The target is a band gap of 1.620 eV for W2Mo2Se3S5 (single layer), within 0.020 eV. We calculate with r2SCAN in VASP to locate the strain along the line at right angles to a shortest lattice vector under uniaxial stress that gives it. Runs are available at 0, +1.2, +2.4 and +3.6 % and at no other setting.

Our first run uses +3.6 % and returns 1.401 eV.

With the first run at an end setting already too low, the search continues in the one direction left open. It tries +1.2 % and obtains 1.608 eV. That meets the target of 1.620 eV within the tolerance, and the search stops after two runs.